Finding among crystals of space group P3m1 a crystal with a target density

The exercise asked which of 14 crystals of space group P3m1 had a density of 10.2 g/cm³, within 0.3 g/cm³. The density was calculated with MACE-MPA-0 in MACE, one candidate at a time. For every candidate, the mean atomic mass had been known beforehand. The table below gave it.

```
candidate  mean atomic mass (u)
AlGa5PN5                     40
ZrSn3O8                      48
MgCd2CuO4                    47
MnFe2Ni                      56
SiGe2Pb                      95
TaCoMo                      112
In6Sb2P3N                    87
Al5BN6                       19
AlCo                         43
GaCdCuO3                     49
Al2CoCu                      44
HfTi2SnO8                    43
CoCuSbAs                     80
AlIn5Pt3                    132
```

The choice was guided by earlier results for crystals of space group P3m1: among them, a higher mean atomic mass mostly came with a higher density.

For the first candidate, HfTi2SnO8, the calculation gave 2.6 g/cm³.

The value lay below the target, so the search moved to a higher mean atomic mass. For AlIn5Pt3, with 132 u, the calculation gave 10.0 g/cm³.

With the value inside the tolerance around the target of 10.2 g/cm³, this crystal was the answer, found after two runs.